Which pressure brings the density of Sn2CO2 (I-4m2) to 6.326 g/cm³, within 0.020 g/cm³? Calculations with PBE, done in VASP 6.6.1, settle this. The available settings are 0, 1.5, 3 and 6 GPa. No other setting can be run.

The search starts at 0 GPa. The result is 6.194 g/cm³. The value so far is too low. Since pressure raises the density, the next setting is 3 GPa. It gives 6.454 g/cm³. A straight line through the last two runs reaches the target at about 1.5 GPa. The nearest available setting is 1.5 GPa. It gives 6.337 g/cm³. This matches 6.326 g/cm³ within the tolerance. The search stops after three runs.